Among 10 crystals that contain indium, one with a band gap of 5.29 eV, within 0.20 eV, was sought. Candidates were calculated one after another with HSE06, using VASP.

The following table lists the formation energy of every candidate, as obtained in earlier calculations.

| candidate | structure | formation energy (eV/atom) |
|---|---|---|
| AlIn3O4 | Amm2 | -1.69 |
| CaIn2O4 | spinel | -2.09 |
| In6SbAsP4 | C222 | -0.29 |
| InPF6 | R-3 | -2.57 |
| ScInS2 | R-3m | -1.44 |
| In3AuP2Te2 | P-4m2 | -0.30 |
| Al5InAs6 | P3m1 | -0.57 |
| In2BiAs | P-4m2 | -0.17 |
| InCdSbSe | R3m | -0.46 |
| ScAlIn2N4 | Cmmm | -0.61 |

The choice of candidates followed earlier results for crystals that contain indium, in which a higher formation energy mostly came with a smaller band gap.

For the first candidate, In6SbAsP4, the result was 0.79 eV. The value lay below the target, so CaIn2O4, with a lower formation energy (-2.09 eV/atom), followed. It gave 3.56 eV. A candidate with a lower formation energy was needed because the result was too low. InPF6, with -2.57 eV/atom, gave 5.96 eV. After three runs, the search ended without a match. The results so far and the rule that guided the search placed the formation energy of the wanted crystal between -2.57 eV/atom and -2.09 eV/atom, but none of the untried candidates fell in that range. The closest result was that of InPF6, at 5.96 eV.